Dependence of the band gap of MgGeO3 (C2/m) on thickness of a film with (100) faces

Using LDA in CP2K, we search for the thickness of a film with (100) faces at which MgGeO3 (C2/m) has a band gap of 1.81 eV, to within 0.01 eV. The geometries entering these calculations had been relaxed with PBEsol. Calculations are available only at 5.3, 10.7, 16 and 21.3 Å.

The first run, at 21.3 Å, gives 1.85 eV.

At the extreme setting the first result was too high, which leaves settings on one side only. The next run, at 10.7 Å, gave 1.73 eV.

Since the results at 10.7 Å and 21.3 Å bracket the target, we run at 16 Å, between the two, and obtain 1.81 eV.

The result meets the target of 1.81 eV within the tolerance, ending the search after three runs.